For Sc2InN3 (P2_1/m), the goal is a lattice parameter b of 3.173 Å within 0.005 Å, and the share of Sc replaced by Ga that gives it is sought through PBEsol calculations in VASP. Only the settings 0, 25, 50 and 75 % were available for the runs.

With the setting at 25 %, the first result is 3.190 Å. This is too high, and one run does not show which way to go, so a second run is made at 75 %. It gives 3.127 Å.

The last two runs, joined by a straight line, point to about 38 %. The run is made at 50 %, the nearest available setting, with a result of 3.176 Å. That result lies close enough to 3.173 Å, so no further run is needed.